Here we search among 10 crystals that contain nickel for one with a density of 16.354 g/cm³, within 0.400 g/cm³. Each candidate is calculated in turn with PBEsol in VASP. For every candidate we already know the mean atomic mass, given in the following table.

```
candidate              mean atomic mass (u)
Ni7Sb (Fm-3m)                         66.58
CoNiPt2 (R3m)                        126.95
ScNi2 (cubic Laves)                   54.11
NiP (Pbca)                            44.83
Fe2CoNi4Pd (Pmma)                     63.98
CoNiPt2Ir4Si8 (Cm)                    93.83
ZnNiSb (half-Heusler)                 81.94
TaNb3Ni8 (P3m1)                       77.43
NiPt2Ru (P4/mmm)                     137.48
Ni2Pd (I4/mmm)                        74.60
```

Among crystals that contain nickel, a higher mean atomic mass has mostly gone together with a higher density in earlier results. This helps us decide which candidate to try.

Our first choice is Ni7Sb. Its density is 9.670 g/cm³.

Since this falls short, the next candidate should have a higher mean atomic mass. We take NiPt2Ru, with 137.48 u, and get 16.884 g/cm³.

From the last two results, a straight line reaches the target at a mean atomic mass of about 132.27 u. We take CoNiPt2 (126.95 u), the nearest remaining candidate, and get 16.140 g/cm³.

With this result inside the tolerance, the search has found its crystal after three runs.